This part asks at which biaxial strain in the (001) plane the minimum direct gap of SiO2 (C2) comes to 7.47 eV, with a tolerance of 0.01 eV. To answer this, calculations were run with HSE06@PBE in GPAW 26.7.0. For the relaxation of the crystal structures, PBE was used, a different method from the one behind these values. Calculations can only be carried out at the following settings: -1, 0, +1 and +2 %.

At +2 %, the first calculation gives 7.31 eV. Since the first result was too low and it came from the setting at the very end of the range, the search had to move in the only direction left. This led to +1 %, which gave 7.40 eV. The last two results suggest, using a straight line, that the target lies at about +0.2 %. The run at 0 %, the nearest available setting, gives 7.47 eV. This is within the tolerance of the target, so the search ends here.

The following table gathers every run from this section, listed in the order they were made.

```
strain (%)  minimum direct gap (eV)
2                              7.31
1                              7.40
0                              7.47
```